Search over pressure for a target volume per atom in Mo3Ge (Pm-3n)

This search looks for the pressure at which Mo3Ge (Pm-3n) has a volume per atom of 14.603 Å³, within 0.020 Å³. Each run uses PBEsol in GPAW. Runs are available only at 0, 1.5, 3, 4.5 and 6 GPa.

The first setting is 0 GPa. It gives 14.778 Å³.

The last result was too high. The next setting was chosen on the side indicated by a known effect. That effect is that pressure lowers the volume per atom. With 3 GPa, the value is 14.610 Å³.

This is within the tolerance of the target, so the search stops.